The question is which of 15 crystals of four elements has a formation energy of -2.6427 eV/atom, within 0.1000 eV/atom. The formation energy is calculated for one candidate at a time with SevenNet-l3i5 in SevenNet. The table below lists the mean nearest-neighbour distance of each candidate, as obtained in earlier calculations.

| candidate | mean nearest-neighbour distance (Å) |
|---|---|
| Ca4TeCI2 (C2/m) | 2.7940 |
| NaNbBi2O6 (P4mm) | 2.1725 |
| AlGa2In2P5 (Cm) | 2.4168 |
| SrTiAl2O6 (P4/mmm) | 1.9697 |
| Ni2Pd3PtSi3 (Amm2) | 2.3764 |
| TiAlNiRu (P4mm) | 2.5893 |
| Zr3Al3PdRh2 (P-62m) | 2.7071 |
| K2TaNbO6 (I4mm) | 2.1252 |
| Ca2SnPbO6 (P4/mmm) | 2.2163 |
| YCo3NiB (P6/mmm) | 2.2558 |
| Sn3PbSeS3 (Immm) | 2.9459 |
| Ba2YNbO6 (Fm-3m) | 2.2501 |
| SrHfAl2O6 (R32) | 1.9667 |
| Ni3Pt2MoSi6 (P4mm) | 2.4030 |
| LaCdCuPd (F-43m) | 3.0198 |

In earlier results for crystals of four elements, the formation energies and mean nearest-neighbour distances mostly rise together: a larger mean nearest-neighbour distance goes with a higher formation energy. The search draws on this.

Beginning with Ni3Pt2MoSi6, the calculation yields a formation energy of -0.4439 eV/atom.

The result lies above the target. Moving to a smaller mean nearest-neighbour distance, the next candidate is SrTiAl2O6 (1.9697 Å), which gives -2.6043 eV/atom.

With this result inside the tolerance, the search identifies this crystal as the one sought.